**Target maximum zone-centre phonon frequency without LO shift for ZnH2O2 (single layer): search over biaxial strain in its plane**

This search targets a maximum zone-centre phonon frequency without LO shift of 3775 cm⁻¹, within 1 cm⁻¹, for ZnH2O2 (single layer), varying the biaxial strain in its plane. All runs use PBEsol in GPAW. Runs can be performed at 0, +0.5, +1 and +2 %, and at no other setting.

At 0 %, the first run yields 3782 cm⁻¹. The first run used the extreme setting at one end of the available range, and its value was already too high. Only settings on one side of it could therefore bring the value down, and the next run used +1 %, which gave 3778 cm⁻¹. Linear estimation from the last two runs places the target near +1.75 %. The closest available setting, +2 %, gives 3773 cm⁻¹. The target of 3775 cm⁻¹ falls between the results for +1 % and +2 %, which are neighbouring settings. Both results miss it by more than the tolerance. The nearest is +2 %, which gives 3773 cm⁻¹. On a straight line between the two, the target corresponds to roughly +1.60 %.